Question: at which biaxial strain in the (0001) plane does the mean nearest-neighbour distance of MgGeN2 (R-3m) reach 2.078 Å, within 0.003 Å? Calculations with vdW-DF-C09 in SIESTA answer it. The calculations can be done at -2, -1, 0, +1 and +2 % and at no other setting.

Start at 0 %. Result: 2.103 Å. Because stretching a crystal usually moves its atoms apart and the current value is too high, the next setting to try is −1 %. This yields 2.090 Å. From the last two runs, a straight line puts the target at about −1.9 %. At −2 % the value is 2.078 Å. The tolerance is met. The search stops here.